Adjusting share of P replaced by As to obtain a given lattice parameter b for Ga3P2N (Cmc2_1)

Aim: the share of P replaced by As that brings the lattice parameter b of Ga3P2N (Cmc2_1) to 6.46 Å, within 0.01 Å. Method: PET-OMat-S in UPET 0.3.1. The set of settings I can compute is fixed to 0, 25, 50, 75 and 100 %, and no other setting can be checked.

Run 1 is at 100 %. It gives 6.50 Å. The first run, at the extreme end of the available settings, gave a result that was too high, so only the settings on one side of it remain. I continue with 75 %, which gives 6.46 Å. With this the target is met, and I close the search after two runs.